Goal: find, among 10 yttrium-doped crystals, a crystal with a change in volume per atom of 3.8 %, within 0.2 %. We run SevenNet-0 in SevenNet on one candidate at a time. Earlier calculations give us the distance to the site's neighbours for each candidate, listed here:

| candidate | crystal structure | defect | mean distance to neighbours (Å) |
|---|---|---|---|
| LaNiO3 | R-3c | Y-doped, cell of 40 atoms | 2.5544 |
| ZrO2 | P2_1/c | Y-doped, cell of 24 atoms | 2.2992 |
| La2O3 | Ia-3 | Y-doped, cell of 40 atoms | 2.3455 |
| Sc2Si2O7 | C2/m | Y-doped, cell of 33 atoms | 2.3083 |
| ScP | rock salt | Y-doped, cell of 32 atoms | 2.7312 |
| Ta | bcc | Y-doped, cell of 32 atoms | 3.0075 |
| MgZnCd2O4 | Pm | Y-doped, cell of 32 atoms | 2.1686 |
| ScAlIn2O6 | R3 | Y-doped, cell of 40 atoms | 2.2448 |
| ScAl2 | cubic Laves | Y-doped, cell of 24 atoms | 3.2214 |
| BaSrO2 | P4/mmm | Y-doped, cell of 32 atoms | 2.3888 |

Here's a helpful pattern: among yttrium-doped crystals, the distance to the site's neighbours and the change in volume per atom tend to move in opposite directions. A larger distance to the site's neighbours mostly means a smaller change in volume per atom.

Our first calculation is for Y-doped La2O3, and it gives -1.1 %. This is too low. A crystal with a smaller distance to the site's neighbours is next. This is Y-doped ScAlIn2O6, with a distance to the site's neighbours of 2.2448 Å. It gives 3.8 %. So this is the crystal we were looking for.